# Reaching a wanted strain normal to the plane in Ga2Ge2Te5 (P-3m1) by adjusting the biaxial strain in the (0001) plane

For Ga2Ge2Te5 (P-3m1), we look for the biaxial strain in the (0001) plane that brings the strain normal to the plane to 1.233 %, allowing a deviation of 0.100 %, and we do so by running rev-vdW-DF2 calculations in VASP. The calculations, however, can be carried out only at -1, -0.5, +0.5 and +1 %, so any answer has to come from among these settings.

Starting at +1 %, we obtain -1.179 %.
We know that a crystal that is stretched in a plane usually gets thinner across it. With the current value too low, this points us toward +0.5 %, and the run there gives -0.566 %.
A straight line through the last two runs reaches the target at about -0.97 %. The nearest available setting is -1 %, which gives 1.230 %.
That falls within the tolerance, so no further runs are needed, and the search is complete after three runs.